Among 9 films with (11-20) faces that contain selenium, I am looking for one with an ionisation energy of 4.74 eV, within 0.03 eV. I calculate the ionisation energy one candidate at a time with r2SCAN in VASP 6.6.1. For the structures I used geometries previously relaxed with PBE.

I start from earlier calculations, which give the band gap for every candidate:

\begin{tabular}{lrrr}
\hline
candidate & crystal structure & film & band gap (eV) \\
\hline
Cd2SeS(11-20) & R-3m & 4.0 Å & 1.4 \\
La2Se2S(11-20) & P-6m2 & 4.6 Å & 1.5 \\
SnPbSe2(11-20) & R-3m & 8.7 Å & 1.1 \\
NaSbSeS(11-20) & R3m & 10.2 Å & 1.3 \\
Mg2SeS(11-20) & R3m & 8.3 Å & 3.5 \\
Pb2TeSe(11-20) & R-3m & 9.0 Å & 1.3 \\
Pb3Se2S(11-20) & P-3m1 & 4.3 Å & 1.9 \\
MgPbTeSe(11-20) & R3m & 8.5 Å & 1.9 \\
Sn2Pb3SeS4(11-20) & R3m & 8.5 Å & 1.3 \\
\hline
\end{tabular}

I used a trend from earlier results for films with (11-20) faces that contain selenium. Those with a larger band gap mostly also have a higher ionisation energy. I started with La2Se2S(11-20). Its ionisation energy comes out as 4.80 eV. Since the result is too high, I moved to Cd2SeS(11-20), whose band gap is smaller at 1.4 eV. The result is 5.59 eV. Against the rule of thumb, Cd2SeS(11-20) took the result further from the target. The band gap is clearly not the only factor, and the search goes on. Since the result is too high, I moved to SnPbSe2(11-20), whose band gap is smaller at 1.1 eV. The result is 4.73 eV. This is the crystal I was looking for, so the search ends after three runs.